Which share of Cu replaced by Ag gives CuSbS2 (Pnma) a Young's modulus of 54.8 GPa? The tolerance is 1.0 GPa. Runs with PET-MAD-S 1.6 in UPET 0.3.1 settle this. Runs are available only at the following settings: 25, 50, 75 and 100 %.

Starting at 75 % gives a value of 33.8 GPa.

This falls short of the target. A second setting is tried to see the trend. At 25 % the result is 54.5 GPa.

This is close enough to the target. No further runs are needed.